A volume per atom of 14.810 Å³, within 0.300 Å³, is looked for among 9 crystals that contain tin. Candidates are calculated singly with LDA in Quantum ESPRESSO. Already available for all candidates is the mean atomic mass, as listed below.

\begin{tabular}{lrr}
\hline
candidate & structure & mean atomic mass (u) \\
\hline
LiAlPtSn & F-43m & 86.93 \\
Li2MoSnO6 & R-3 & 32.45 \\
SnO2 & P3\_221 & 50.24 \\
ZnSnS2 & P4/mmm & 62.05 \\
AgAu2Sn & P-6m2 & 155.13 \\
CdSnN2 & R3m & 64.78 \\
Sr3SnTe4 & Pm-3m & 111.50 \\
TaSnPb2O6 & P4/mmm & 81.01 \\
HfSnS4 & P-3m1 & 70.91 \\
\hline
\end{tabular}

For crystals that contain tin, earlier results indicate that the volume per atom is mostly larger when the mean atomic mass is higher. This trend was applied when selecting candidates.

The first candidate is Li2MoSnO6, for which 10.132 Å³ is obtained. Too low a value is found, so the search moves to a higher mean atomic mass. For ZnSnS2, with 62.05 u, 17.648 Å³ is obtained. The linear estimate from the last two results is a mean atomic mass of about 50.87 u. The remaining candidate nearest to that is SnO2, at 50.24 u, and it gave 14.730 Å³. The search is complete at this point. The crystal sought is this one, found after three runs.